# Which of the crystals that contain tungsten has the wanted formation energy

Which of 13 crystals that contain tungsten has a formation energy of -1.89 eV/atom, within 0.10 eV/atom? The formation energy is calculated with PBEsol in GPAW, one candidate at a time.

We already know the mean atomic mass of all candidates. Here it is:

```
candidate  structure  mean atomic mass (u)
NbWC          Pmn2_1                    96
ZrWGe           Ima2                   116
Sr3WO6           R-3                    54
W3MoO12         P4mm                    52
Ti4WCN4         P3m1                    44
SrNiWAs2       I-4m2                    96
TiWH2O6           R3                    33
TiAlWC         P-3m1                    68
MnWO4           Cmmm                    50
W4Mo            R-3m                   166
Co4WMo         F-43m                    86
BaWO4         I4_1/a                    64
NbVWMoO10       Pmm2                    42
```

Past calculations on crystals that contain tungsten point to a trend. A higher mean atomic mass mostly comes with a higher formation energy. This guides the choice of candidates.

1. First up is SrNiWAs2, with a result of -0.43 eV/atom.
2. That is too high, so the next candidate should have a lower mean atomic mass. The choice is Ti4WCN4, whose mean atomic mass is 44 u. It gives -1.14 eV/atom.
3. This is above the target. A candidate with a lower mean atomic mass should help, and TiWH2O6 has one, at 33 u. Its result is -1.86 eV/atom.

That result is close enough to the target of -1.89 eV/atom. The search ends with this crystal.